# ZrCo2Si6 (P-3m1): reaching a target mean nearest-neighbour distance by varying the biaxial strain in the (11-20) plane

Using UPET 0.3.1 with PET-OMAD-S, we search for the biaxial strain in the (11-20) plane at which the mean nearest-neighbour distance of ZrCo2Si6 (P-3m1) equals 2.344 Å to within 0.003 Å. The settings open to us are limited to -2, -1, 0, +1 and +2 %, so only these can be considered.

Our starting point is -2 %. There the result is 2.293 Å.

The result is too low. Physics helps with the next choice here: stretching a crystal usually moves its atoms apart. Following this, we move to 0 %, which gives 2.326 Å.

A linear estimate from the last two runs points to about +1.1 %. The nearest setting we can use is +1 %, and it gives 2.335 Å.

Fitting a straight line to the last two points, we expect the target at roughly +2.0 %. The closest available choice, +2 %, yields 2.345 Å.

This value is close enough to the target, so the search is finished.

For reference, here are all of these runs again, in the order in which they were made.

| strain (%) | mean nearest-neighbour distance (Å) |
|---|---|
| -2 | 2.293 |
| 0 | 2.326 |
| 1 | 2.335 |
| 2 | 2.345 |